# Dependence of the minimum direct gap of Tl2ICl (Amm2) on biaxial strain in the (001) plane

Calculations with rev-vdW-DF2, performed in Quantum ESPRESSO, were used to establish at which biaxial strain in the (001) plane the minimum direct gap of Tl2ICl (Amm2) came to 1.57 eV within a tolerance of 0.01 eV. The calculations were restricted to -2.4, -1.6, -0.8 and 0 %, and no other settings were available.

The initial setting was -2.4 %, for which 1.71 eV was obtained. Because the opening run sat at an extreme of the range and its result exceeded the target, the search continued from the one side left open. Setting -1.6 % was tried next and yielded 1.61 eV. Continuing in the same direction, the next calculation was carried out at 0 % and gave 1.55 eV. A linear estimate from the last two runs placed the target near -0.53 %. The run was made at the closest available setting, -0.8 %, and gave 1.57 eV. As this was within the tolerance, the search stopped at that point.